Screening of crystals that contain molybdenum for a chosen minimum direct gap

Which of 13 crystals that contain molybdenum has a minimum direct gap of 2.6 eV, within 0.1 eV? We calculate minimum direct gap for one candidate at a time, at the r2SCAN level with VASP. The structures used here come from relaxations with rev-vdW-DF2.

For every candidate, mean atomic mass is known in advance:

\begin{tabular}{lrr}
\hline
candidate & structure & mean atomic mass (u) \\
\hline
WMoTe3Se & P3m1 & 124 \\
WMoTe3S & Imm2 & 116 \\
WMoTe2S2 & P3m1 & 100 \\
MoO3 & P2\_1/m & 36 \\
MoTeS & Pm & 85 \\
WMo3Se8 & P-6m2 & 92 \\
WMoO6 & Pmc2\_1 & 47 \\
MoTe2 & R3m & 117 \\
MoS2 & P6\_3/mmc & 53 \\
MoBr2O2 & Cc & 58 \\
WMo3Te5S3 & Pm & 100 \\
WMoTe4 & Pmma & 132 \\
W3MoTe8 & Imm2 & 139 \\
\hline
\end{tabular}

The choice of candidates relies on a trend from earlier results for crystals that contain molybdenum: a higher mean atomic mass mostly goes with a smaller minimum direct gap. Starting with W3MoTe8 yields 1.0 eV. Since the value is too low, MoBr2O2 is tried next, having a lower mean atomic mass of 58 u. It yields 1.3 eV. A lower mean atomic mass is needed, and MoO3 (36 u) is calculated next, returning 3.0 eV. Following a straight line through the last two results points to a mean atomic mass of roughly 41 u. The nearest candidate, WMoO6 with 47 u, gives 2.6 eV. With this, the crystal sought is found after four runs.